# Screening of films that contain phosphorus for a prescribed ionisation energy

Target: ionisation energy of 5.71 eV, tolerance 0.08 eV. Candidates: 16 films that contain phosphorus. Method: PBEsol. Program: GPAW 26.7.0. Calculations are made one candidate at a time.

For each candidate, the band gap from earlier calculations is as follows.

| candidate | crystal structure | film | band gap (eV) |
|---|---|---|---|
| ZnP2(100) | Pna2_1 | 4.6 Å | 1.494 |
| In4SbAsP2(010) | Cm | 10.7 Å | 0.766 |
| Al2AsP(11-20) | P3m1 | 7.9 Å | 1.701 |
| AlP(10-10) | wurtzite | 13.4 Å | 1.649 |
| GaInP2(100) | Pmn2_1 | 10.0 Å | 1.051 |
| Al4Sb2AsP(010) | Cm | 8.3 Å | 0.869 |
| BaP2C(10-10) | R-3m | 6.0 Å | 0.169 |
| In2PN(11-20) | R3m | 5.7 Å | 0.420 |
| NaZnP(100) | P4/nmm | 8.0 Å | 0.695 |
| Si2P2S(010) | Cmc2_1 | 6.3 Å | 0.781 |
| BP(110) | zinc blende | 16.0 Å | 0.280 |
| GeSnPCl(11-20) | R3m | 3.9 Å | 0.624 |
| AlInAsP(010) | Pm | 18.4 Å | 0.905 |
| CdGeP2(110) | I-42d | 6.1 Å | 0.558 |
| Al2PN(11-20) | P3m1 | 6.9 Å | 1.480 |
| InB2P3(100) | Imm2 | 3.4 Å | 1.485 |

The choice is guided by earlier results for films that contain phosphorus: in these, the ionisation energy is mostly higher where the band gap is larger.

1. Starting with In2PN(11-20), the calculation yields an ionisation energy of 4.95 eV.
2. To raise the result, GaInP2(100) is chosen, whose band gap is larger (1.051 eV). Its value is 5.24 eV.
3. Since the value falls short of the target, the search moves to a larger band gap. Al2PN(11-20), at 1.480 eV, gives 5.31 eV.
4. Below target. Selecting a larger band gap: Al2AsP(11-20), band gap 1.701 eV, result 5.70 eV.

The value lies within the tolerance around the target of 5.71 eV, so this crystal is the one sought.